Out of 12 crystals that contain cadmium, which has a band gap of 1.5 eV, within 0.1 eV? I computed candidates one after another with HSE06@PBE in GPAW. The crystal structures used here were relaxed with PBE first. The table gives the mean atomic mass, known beforehand for all candidates.

```
candidate	structure	mean atomic mass (u)
Zn2CdSeS2	Imm2	64.4
Mg3Zn2CdS6	P3m1	42.4
Zn2Cd3Te2Se2S	Cm	91.3
Cd2SO4	P2/c	45.8
In2CdTe2Se2	Aem2	107.9
Cs2CdSnI6	P4/m	125.8
Zn6Cd2Te2SeS5	Cmm2	69.5
MgCdSiGeO6	R3	33.3
CsRbCd2F6	Fm-3m	55.7
MgCdS2	R3m	50.2
ZnCd3Se3S	Pm	83.9
ZnCdTeSe	Pmm2	96.1
```

For crystals that contain cadmium, previous calculations show mean atomic mass and band gap mostly moving in opposite directions: a higher mean atomic mass, a smaller band gap. The choice follows from that.

I started with Cd2SO4. Its band gap comes out as 2.5 eV.

Since the value is too high, the next candidate is Zn6Cd2Te2SeS5, whose mean atomic mass is higher (69.5 u). Result: 1.7 eV.

A straight line through the last two results puts the target at a mean atomic mass of about 75.4 u. Closest among those left is ZnCd3Se3S (83.9 u), which gives 1.5 eV.

It matches 1.5 eV, which ends the search after three runs.